Goal: among 15 crystals of three elements, find one whose maximum zone-centre phonon frequency without LO shift is 258.9 cm⁻¹, allowing 20.0 cm⁻¹ either way. We run PET-OMat-S in UPET for one candidate at a time.

We start from the mean nearest-neighbour distance of the candidates, which earlier calculations have already provided.

```
candidate  structure  mean nearest-neighbour distance (Å)
CrWN          P4/nmm                               2.0684
MgGeN2          R-3m                               2.0974
TiVO4        P-42_1m                               1.9380
RuSbAs        Pmn2_1                               2.5396
Sc5FeN6        P-3m1                               2.1957
MgHgS2          P3m1                               2.5051
Li2LaIn      Heusler                               3.0838
TiAg2Au       P4/mmm                               2.8463
Nb6CN5          P2/m                               2.1952
Cs3RbCl4        Cmmm                               3.5671
Al4PN3         P-43m                               2.0046
Si5Ge2C3       I-4m2                               2.0642
YGa2N3        P2_1/m                               1.9995
FeCo2Ni         P4mm                               2.4672
InBN2          P-4m2                               1.7933
```

The choice is guided by a trend seen in earlier results for crystals of three elements: the ones with a larger mean nearest-neighbour distance mostly have a lower maximum zone-centre phonon frequency without LO shift.

Starting with TiAg2Au, we get 189.6 cm⁻¹. The result is below the target, so we move to a smaller mean nearest-neighbour distance and try RuSbAs, at 2.5396 Å. It gives 265.6 cm⁻¹. So this crystal matches within the tolerance, and the search stops here.